## Screening of crystals of four elements for a specified mean nearest-neighbour distance

Which of 12 crystals of four elements comes to a mean nearest-neighbour distance of 2.148 Å, within 0.020 Å, was determined through successive MACE-MPA-0 calculations in MACE 0.3.16, one candidate per run. The following table lists the candidates with their previously known mean atomic masses.

| candidate | mean atomic mass (u) |
|---|---|
| MnFePdPt (Pmmm) | 103.1 |
| YSc2InN4 (P2/m) | 43.7 |
| YbLaTi2O6 (P4/mmm) | 50.4 |
| Zr3Hf3C2N2 (R32) | 86.1 |
| ZrTiGe2O8 (C222) | 34.4 |
| CoNi2Pt2Si4 (P3m1) | 75.4 |
| Zn2CdHg3Te6 (Cm) | 134.2 |
| KZr2AlO6 (Fm-3m) | 34.5 |
| AlIn2As2P (P3m1) | 72.9 |
| Zr2NiPtSi2 (P2_1/m) | 82.1 |
| TiTaCN (R3m) | 63.7 |
| Al3NiPtIr (P4mm) | 87.8 |

Earlier results for crystals of four elements show that those with a higher mean atomic mass mostly have a larger mean nearest-neighbour distance, and this trend guided the choice.

1. For Zr3Hf3C2N2, the first crystal calculated, the mean nearest-neighbour distance is 2.274 Å.
2. The value being too high, the search turns to AlIn2As2P, which has a lower mean atomic mass (72.9 u). Its calculated value is 2.535 Å.
3. The outcome for AlIn2As2P runs counter to the expected trend, so the mean atomic mass cannot be the sole guide. Since the value exceeds the target, the next candidate is ZrTiGe2O8, whose mean atomic mass is lower at 34.4 u. Its result is 1.940 Å.
4. According to a linear estimate, the target corresponds to a mean atomic mass of about 47.9 u. The candidate closest to this among those left is YbLaTi2O6 (50.4 u), with a result of 2.100 Å.
5. The straight line connecting the two most recent results reaches the target at a mean atomic mass of about 55.2 u, so TiTaCN, with 63.7 u, is calculated next. It gives 2.157 Å.

Its result meets the target of 2.148 Å within the tolerance, which identifies it as the crystal sought.